A density to order: choosing from crystals of space group I-4m2 that contain tellurium

Using PET-OMAD-S in UPET, I searched 10 crystals of space group I-4m2 that contain tellurium for a density of 6.49 g/cm³, within 0.09 g/cm³, one calculation at a time. I started from the known mean atomic mass of each candidate:

```
candidate,mean atomic mass (u)
GeBiSbTe4,130.54
KLiMgTe2,65.11
GeBi2Te2S2,115.70
KLiCdTe2,82.73
PbBi2Te4,162.22
KLiHgTe2,100.37
Sc2GeTe2Se2,82.24
Sc2SnTe4,102.72
SnSb2Te4,124.66
Cd2HgTe3,134.70
```

Among crystals of space group I-4m2 that contain tellurium, earlier results suggest that a higher mean atomic mass mostly goes with a higher density. That gave me a way to choose.

I started with KLiHgTe2, which gives 5.58 g/cm³. Falling short of the target, I turned to a crystal with a higher mean atomic mass, SnSb2Te4 at 124.66 u. It gives 6.42 g/cm³. With this, the search is over: this crystal is the one I was after.